At what biaxial strain in the (11-20) plane does the in-plane stress of In2O3 (P3_121) come to 2.4 GPa? A result within 0.3 GPa is accepted, and each run is made with r2SCAN in VASP 6.6.1. The settings at which a calculation may be performed are restricted to -1, -0.5, +0.5 and +1 %.

A first run is made at −0.5 %, and a value of −1.4 GPa is obtained. The next setting is fixed by the observation that more stretching needs more tensile stress. As the present value is too low, the run is made at +0.5 %. It gives 1.3 GPa. A straight line through the last two runs reaches the target at about +0.91 %. The nearest available setting is +1 %, which gives 2.5 GPa. The target of 2.4 GPa is thus met within the tolerance, and the search is complete after three runs.

A summary of all runs is given in the following table, arranged in the order in which they were made.

```
strain (%)	in-plane stress (GPa)
-0.5	-1.4
0.5	1.3
1	2.5
```